Task: among 12 crystals of two elements, locate one whose elastic constant C33 lies within 20 GPa of 404 GPa. Each candidate gets its own SevenNet-0 calculation in SevenNet. For each candidate, the mean nearest-neighbour distance is already known from earlier calculations. The table collects these values.

```json
[
  {"candidate": "ZnO", "structure": "wurtzite", "mean nearest-neighbour distance (Å)": 2.003},
  {"candidate": "Sn3Bi", "structure": "I-42d", "mean nearest-neighbour distance (Å)": 3.113},
  {"candidate": "Cu7Ir", "structure": "P-6m2", "mean nearest-neighbour distance (Å)": 2.387},
  {"candidate": "MgAg", "structure": "P3m1", "mean nearest-neighbour distance (Å)": 2.911},
  {"candidate": "Al2Co5", "structure": "R-3m", "mean nearest-neighbour distance (Å)": 2.430},
  {"candidate": "WN", "structure": "WC type", "mean nearest-neighbour distance (Å)": 2.206},
  {"candidate": "FePd", "structure": "NiAs type", "mean nearest-neighbour distance (Å)": 2.661},
  {"candidate": "Na2Se", "structure": "P6_3/mmc", "mean nearest-neighbour distance (Å)": 2.982},
  {"candidate": "IrO2", "structure": "rutile", "mean nearest-neighbour distance (Å)": 1.983},
  {"candidate": "Al4Cd", "structure": "R-3m", "mean nearest-neighbour distance (Å)": 2.852},
  {"candidate": "Ta6In5", "structure": "P6_3/mmc", "mean nearest-neighbour distance (Å)": 2.838},
  {"candidate": "SiSn3", "structure": "P-4m2", "mean nearest-neighbour distance (Å)": 2.698}
]
```

The choice follows a trend from earlier results: in crystals of two elements, the mean nearest-neighbour distance and elastic constant C33 mostly move in opposite directions, so a larger mean nearest-neighbour distance points to a lower elastic constant C33. First candidate: SiSn3. Its elastic constant C33 comes out at 68 GPa. Below target, so a smaller mean nearest-neighbour distance is next: WN (2.206 Å) gives 783 GPa. The linear estimate from the last two results points to a mean nearest-neighbour distance near 2.467 Å. The closest remaining candidate is Al2Co5, at 2.430 Å. Result: 428 GPa. Since the value is too high, we try FePd, which has a larger mean nearest-neighbour distance (2.661 Å). Result: 403 GPa. That matches 404 GPa, and the search ends with this crystal after four runs.